The question is at which strain along [010] under uniaxial stress the uniaxial stress of Al2Ru (Fddd) reaches -2.435 GPa, within 0.500 GPa. I answered it with HSE06 calculations in the unnamed code. Calculations can only be done at -1.5, -0.75, +0.75 and +1.5 %.

At +1.5 %, the first calculation gives 4.537 GPa. So far the value is too high. The next setting follows from the fact that more stretching needs more tensile stress, which points to -0.75 %. Its result is -2.511 GPa. That meets the target within the tolerance, and the search ends there. The runs, interpolated, place exactly -2.435 GPa at around -0.726 %.